Our goal is a band gap of 1.2 eV, within 0.1 eV, among 12 films that contain gallium. We compute the band gap of one candidate after another with r2SCAN in VASP.

Earlier calculations give the mean nearest-neighbour distance of each candidate:

| candidate | crystal structure | film | mean nearest-neighbour distance (Å) |
|---|---|---|---|
| GaInP2(11-20) | R3m | 6.0 Å | 2.39 |
| Al2GaAs3(11-20) | P3m1 | 8.0 Å | 2.43 |
| Ga4CdSb4S(11-20) | R3m | 6.4 Å | 2.56 |
| Ga2In2SbAs3(010) | Cm | 6.3 Å | 2.53 |
| Ga5As4P(100) | Imm2 | 7.9 Å | 2.39 |
| MgSc2Ga2(100) | P4/mbm | 3.6 Å | 2.77 |
| GaAlN2(11-20) | P3m1 | 4.7 Å | 1.84 |
| GaAlSb2(010) | Pmc2_1 | 7.5 Å | 2.63 |
| Ga2AsN(11-20) | P3m1 | 5.4 Å | 2.03 |
| GaIn2SbAs2(010) | Cm | 6.4 Å | 2.56 |
| ScGaN2(11-20) | P3m1 | 8.4 Å | 1.95 |
| GaCuS2(110) | I-42d | 5.6 Å | 2.23 |

Among films that contain gallium, a larger mean nearest-neighbour distance mostly goes with a smaller band gap, according to earlier results. This guides our next pick.

We start with GaInP2(11-20), whose band gap comes out at 0.8 eV.

Too low. A smaller mean nearest-neighbour distance should help, so we try GaCuS2(110) (2.23 Å) and get 1.2 eV.

This is the crystal we are looking for, so the search stops here.